## Adjusting the pressure to obtain a target volume per atom for Ba2TaAlSe6 (P4/mmm)

The question addressed here was at which pressure the volume per atom of Ba2TaAlSe6 (P4/mmm) would equal 27.2 Å³ to within 0.1 Å³. It was answered with SevenNet-0 calculations in SevenNet 0.13.0. The grid of settings comprised 0, 1, 2 and 3 GPa only.

The initial setting was 0 GPa, giving 27.4 Å³.

Because pressure lowers the volume per atom, and the result up to that point was too high, 1 GPa was chosen next. It gave 26.9 Å³.

Between 0 GPa and 1 GPa, two adjacent settings, the results enclosed the target of 27.2 Å³, but neither came within the tolerance. The closer of the two was 0 GPa, which gave 27.4 Å³. By linear interpolation, the target would be reached at about 0.4 GPa.